Goal of this search: a maximum atomic spin moment of 2.496 μB for FeRu (Cmmm), with a tolerance of 0.009 μB. The setting varied is pressure. Calculations use PBE in VASP. Each run must use one of the listed settings. These are 0, 4, 8, 12 and 16 GPa.

At 0 GPa, the first run gives 2.643 μB.

The first run used the setting at one end of the range. Its result was too high. Only settings on one side remain, so 8 GPa comes next. It gives 2.539 μB.

Draw a straight line through the last two results. It hits the target at about 11.3 GPa. We run the nearest setting, 12 GPa, and get 2.497 μB.

That is close enough to 2.496 μB. The search stops after three runs.